Crystals that contain hafnium: selection by formation energy

Calculations with SevenNet-l3i5 in SevenNet 0.13.0, made for one candidate at a time, are used to identify which of 9 crystals that contain hafnium has a formation energy of -0.66 eV/atom, within 0.09 eV/atom.

Listed below is the mean atomic mass of each candidate, known before the search.

| candidate | mean atomic mass (u) |
|---|---|
| HfCd4SnO8 (P2/m) | 62.49 |
| Zr2HfTiO8 (P-4m2) | 44.73 |
| ZrHfGe2O6 (Pmm2) | 51.10 |
| HfGeN2O (Cc) | 59.03 |
| HfTi2SiO8 (Pmmm) | 35.86 |
| HfPd4Ge (P-6m2) | 112.80 |
| ZrHfTi2O8 (Cm) | 41.12 |
| Hf3Ru2N5 (Immm) | 80.76 |
| BaSrHfSnO6 (P4_2/m) | 61.81 |

Guided by earlier results for crystals that contain hafnium, in which a higher mean atomic mass mostly came with a higher formation energy, the search picks its candidates accordingly.

As a starting point, HfCd4SnO8 is calculated, giving a formation energy of -1.70 eV/atom.

A higher mean atomic mass is needed after this low result, and Hf3Ru2N5, at 80.76 u, is calculated next, giving -0.91 eV/atom.

This is too low, so a crystal with a higher mean atomic mass comes next: HfPd4Ge, whose mean atomic mass is 112.80 u. It gives -0.62 eV/atom.

Since its value falls within the tolerance, this crystal is the one sought.